Which of 13 crystals that contain lead has a Young's modulus of 63 GPa, to within 8 GPa? The Young's modulus is calculated for one candidate at a time, with r2SCAN+rVV10 in the unnamed code. Earlier calculations have already provided the formation energy for all the candidates, which are listed here.

<table>
<tr><th>candidate</th><th>structure</th><th>formation energy (eV/atom)</th></tr>
<tr><td>Ge3PbSe4</td><td>Pm</td><td>−0.2570</td></tr>
<tr><td>Sn3PbTe4</td><td>Pm-3m</td><td>−0.3280</td></tr>
<tr><td>HfTiPb2O6</td><td>P4mm</td><td>−2.7086</td></tr>
<tr><td>BaPbO2</td><td>R-3m</td><td>−1.6153</td></tr>
<tr><td>ZrGePb2O6</td><td>Amm2</td><td>−2.1887</td></tr>
<tr><td>WPbSe4</td><td>I4_1/a</td><td>−0.2954</td></tr>
<tr><td>Ca2PbO4</td><td>Pbam</td><td>−2.4286</td></tr>
<tr><td>Ba2TiPbO6</td><td>Fm-3m</td><td>−2.7419</td></tr>
<tr><td>TaAlPb2O6</td><td>Fm-3m</td><td>−2.4961</td></tr>
<tr><td>ZrTiPb2O6</td><td>P4mm</td><td>−2.6842</td></tr>
<tr><td>GePb3Se4</td><td>Pm</td><td>−0.3707</td></tr>
<tr><td>SnPb3Te4</td><td>Pm-3m</td><td>−0.4351</td></tr>
<tr><td>Pb3BPO3</td><td>P6_3/mmc</td><td>−1.2373</td></tr>
</table>

Earlier results for crystals that contain lead show that those with a higher formation energy mostly have a lower Young's modulus, and we use this to guide the choice.

We start with WPbSe4. Its Young's modulus is calculated to be 22 GPa. This is too low, so the next candidate should have a lower formation energy: Pb3BPO3, with −1.2373 eV/atom. It gives 68 GPa. That matches the target of 63 GPa within the tolerance, and the search is complete after two runs.